This section follows a search for the biaxial strain in the (001) plane that brings the density of WAs2 (C2/m) to 10.87 g/cm³, with a tolerance of 0.01 g/cm³, based on MS-B86bl runs in VASP 6.6.1. Runs are available at -1, -0.5, 0, +0.5 and +1 % and at no other settings, which means the setting in question can only be one of these.

The first run, at -1 %, gives 11.15 g/cm³. It is known that stretching a crystal usually lowers its density. With the current value too high, this pointed the search toward -0.5 %, and the run there gave 11.07 g/cm³. Continuing in the same direction, the next run at 0 % gives 10.99 g/cm³.

The last step went in the right direction but not far enough, so the next run goes further, to +0.5 %, and gives 10.92 g/cm³. Drawing a straight line through the two most recent points puts the target at roughly +0.86 %, and the run at +1 %, the nearest available setting, yields 10.85 g/cm³. No available setting met the tolerance. The target 10.87 g/cm³ lies between the results for +0.5 % and +1 %, which are neighbours among the settings, but neither came close enough. The nearer of the two is +1 %, at 10.85 g/cm³, and a straight line between the two results reaches the target at about +0.86 %.

The table below lists every run described above, in the order in which it was carried out.

```json
[
  {"strain (%)": -1, "density (g/cm³)": 11.15},
  {"strain (%)": -0.5, "density (g/cm³)": 11.07},
  {"strain (%)": 0, "density (g/cm³)": 10.99},
  {"strain (%)": 0.5, "density (g/cm³)": 10.92},
  {"strain (%)": 1, "density (g/cm³)": 10.85}
]
```